The goal is to find, among 11 crystals of space group R-3 that contain oxygen, a crystal with a minimum direct gap of 3.982 eV. A deviation of 0.100 eV is accepted. The minimum direct gap of each candidate is computed separately with PBEsol in SIESTA 5.4.2. The geometries used here come from an earlier relaxation with r2SCAN. The known mean atomic mass of each candidate is given in the following table.

| candidate | mean atomic mass (u) |
|---|---|
| In6WO12 | 56.0 |
| La2YAlO6 | 49.0 |
| ScSbO3 | 42.9 |
| TlSbO3 | 74.8 |
| LuSbO3 | 68.9 |
| BiSbO3 | 75.7 |
| Lu2YAlO6 | 56.2 |
| Ba2TaBiO6 | 76.1 |
| NaNbO3 | 32.8 |
| La4ZrSi2O12 | 47.1 |
| NaBiO3 | 56.0 |

Within crystals of space group R-3 that contain oxygen, the mean atomic masses and minimum direct gaps from earlier results mostly move in opposite directions. A higher mean atomic mass thus points to a smaller minimum direct gap. This guides which candidate is tried next. Candidate one is ScSbO3. Its calculated minimum direct gap is 2.881 eV. The value is below the target. The next candidate needs a lower mean atomic mass. NaNbO3 has 32.8 u and gives 4.048 eV. This is the crystal that was looked for. No further candidates need to be checked.